A target Young's modulus among crystals of space group Cm that contain nitrogen

The aim is to find, among 11 crystals of space group Cm that contain nitrogen, one with a Young's modulus of 349.12 GPa to within 9.00 GPa. Each candidate was calculated in turn with PET-MAD-S 1.6 in UPET.

The table gives the volume per atom of each candidate, taken from earlier calculations.

\begin{tabular}{lr}
\hline
candidate & volume per atom (Å³) \\
\hline
Ba2Ti2N3F3 & 14.5 \\
ZrHf5Al2N2 & 16.8 \\
Sc3AlInN5 & 11.0 \\
ScAl4InN6 & 11.7 \\
In6Sb2As2PN & 27.2 \\
HfNbN2 & 11.3 \\
AlGa2In3N6 & 13.2 \\
HfTi5C3N3 & 10.2 \\
In6PN5 & 17.0 \\
Zr4HfTaNbN7 & 11.7 \\
Hf2Nb3CN4 & 11.4 \\
\hline
\end{tabular}

Earlier results for crystals of space group Cm that contain nitrogen suggest that the Young's modulus is mostly lower where the volume per atom is larger, and the search uses this as a guide. First up is HfTi5C3N3: its Young's modulus comes out at 431.65 GPa. The value is too high, so the next candidate, AlGa2In3N6, has a larger volume per atom (13.2 Å³). It yields 205.16 GPa. From the last two runs, a linear estimate points to a volume per atom of about 11.3 Å³. HfNbN2, with 11.3 Å³, is closest among the rest and yields 325.77 GPa. A straight line through the last two results puts the target at a volume per atom of about 10.9 Å³. Of those left, Sc3AlInN5 comes nearest (11.0 Å³), and it gives 340.94 GPa. This is the crystal sought, so the search ends here.